The aim is to find which of 12 crystals of space group P3m1 has a density of states near the Fermi level of 0.07 states/eV per atom, to within 0.01 states/eV per atom. The density of states near the Fermi level is calculated for one candidate at a time with rSCAN in GPAW. Before these calculations, the structures had been relaxed using r2SCAN. The candidates are listed below with their mean atomic mass, which is already known.

| candidate | mean atomic mass (u) |
|---|---|
| GaGePbH | 87.64 |
| Cd3TeSeS | 95.98 |
| Hf2WSiC4 | 77.12 |
| Zn3TeSeS | 72.46 |
| Ge5C | 62.53 |
| Ge4SnPb | 102.74 |
| Ge2C | 52.42 |
| Ge4SnC | 70.21 |
| InHgPt | 170.16 |
| SnC5 | 29.79 |
| Si5C | 25.41 |
| Si3Ge3SnC | 54.11 |

For crystals of space group P3m1, previous results suggest that the density of states near the Fermi level is mostly higher when the mean atomic mass is higher, and the candidates are chosen with this in mind.

Hf2WSiC4 is tried first and gives 0.36 states/eV per atom. The result exceeds the target, so a crystal with a lower mean atomic mass is needed. Si5C, with 25.41 u, gives 0.06 states/eV per atom. The search is complete after two runs, as this is the crystal sought.